We want the biaxial strain in the (010) plane at which GaFe4Os2Sn (Amm2) has a density of 12.61 g/cm³, to within 0.03 g/cm³. The runs below use PBEsol in GPAW. Only the settings -2.4, -1.2, 0, +1.2 and +2.4 % can be used here, so any value in between has to be judged from these runs.

A first calculation at -1.2 % returns 12.48 g/cm³.

The current value is too low, and stretching a crystal usually lowers its density. This points to -2.4 % as the next setting. The run gives 12.61 g/cm³. That meets the target within the tolerance, which ends the search after two runs.